Among 9 crystals of space group P4/mbm, find one with a longitudinal speed of sound of 9.0 km/s (tolerance 0.2 km/s). Calculations: PBEsol in VASP, one candidate per run. The mean nearest-neighbour distance of every candidate is already known from previous calculations:

| candidate | mean nearest-neighbour distance (Å) |
|---|---|
| TiNb2Si2 | 2.50 |
| Ti2WSi2 | 2.46 |
| LaB2C2 | 1.79 |
| YB2C2 | 1.75 |
| SrZrO3 | 2.19 |
| ScB2C2 | 1.71 |
| Ti2RuSi2 | 2.44 |
| CsPbI3 | 3.31 |
| Ta3Ga2 | 2.55 |

Earlier results for crystals of space group P4/mbm show that a larger mean nearest-neighbour distance mostly goes with a lower longitudinal speed of sound, which guides the choice here.

I started with ScB2C2. Its longitudinal speed of sound comes out as 10.2 km/s. Above the target. A larger mean nearest-neighbour distance is tried with LaB2C2 (1.79 Å), which gives 7.9 km/s. Too low. A smaller mean nearest-neighbour distance should help, so the next candidate is YB2C2, with a mean nearest-neighbour distance of 1.75 Å. It gives 9.0 km/s. YB2C2 meets the target with 9.0 km/s, against 9.0 km/s, after three runs.